Searching over biaxial strain in the (100) plane for a target density in TlCl (Cmcm)

For TlCl (Cmcm), we look for the biaxial strain in the (100) plane that gives a density of 6.79 g/cm³ (within 0.01 g/cm³). Calculations with PBEsol in VASP will tell us. Runs are possible at -0.5, 0, +0.5 and +1 %, and at no other setting.

First try: +0.5 %. This gives 6.83 g/cm³.

We are too high at the moment. Recall that stretching a crystal usually lowers its density. This points us to +1 %, which gives 6.79 g/cm³. This is within the tolerance, and the search ends. In total we made two runs.